# On the thickness of a film with (10-10) faces needed for a given work function in AlCu (R-3m)

Which thickness of a film with (10-10) faces gives AlCu (R-3m) a work function of 4.482 eV, within 0.008 eV, is determined here by calculations with PBEsol in GPAW. Runs could be performed at 4, 4.8, 5.6 and 6.4 Å and at no other settings.

At 5.6 Å, the first run yields 4.440 eV. This is too low, and one run does not show which way to go, so a second run is made at 4.8 Å. It gives 4.483 eV. That result is within the tolerance, and no further runs were needed.